The question addressed here is which of 12 crystals of the Cu3Au type that contain palladium reaches a density of states near the Fermi level of 0.991 states/eV per atom, allowing a deviation of 0.050 states/eV per atom. Candidates were calculated singly with LDA in GPAW 26.7.0. Values of the volume per atom from earlier calculations are available for all candidates and are shown in the table.

```json
[
  {"candidate": "LuPd3", "volume per atom (Å³)": 15.74},
  {"candidate": "ZrPd3", "volume per atom (Å³)": 15.22},
  {"candidate": "LaPd3", "volume per atom (Å³)": 17.46},
  {"candidate": "ScPd3", "volume per atom (Å³)": 14.85},
  {"candidate": "Pd3Pt", "volume per atom (Å³)": 14.27},
  {"candidate": "FePd3", "volume per atom (Å³)": 13.59},
  {"candidate": "MgPd3", "volume per atom (Å³)": 14.44},
  {"candidate": "Cu3Pd", "volume per atom (Å³)": 11.81},
  {"candidate": "Pd3Ru", "volume per atom (Å³)": 13.86},
  {"candidate": "TiPd3", "volume per atom (Å³)": 14.08},
  {"candidate": "MnPd3", "volume per atom (Å³)": 13.81},
  {"candidate": "Pd3Pb", "volume per atom (Å³)": 15.98}
]
```

For crystals of the Cu3Au type that contain palladium, earlier results indicate that the density of states near the Fermi level is mostly lower where the volume per atom is larger. The choice of candidates follows this tendency.

The search begins with ScPd3, which gives 0.709 states/eV per atom. The value lies below the target. TiPd3, whose volume per atom is smaller at 14.08 Å³, is therefore calculated next and gives 0.542 states/eV per atom. With TiPd3, the result departed from the target despite the rule of thumb. Other factors besides the volume per atom evidently play a part, and the search goes on. The next candidate is FePd3, selected for its smaller volume per atom of 13.59 Å³, since the previous value was too low. Its result is 0.996 states/eV per atom. The result falls within the tolerance, so this crystal is the one that was looked for, and the search ends after three runs.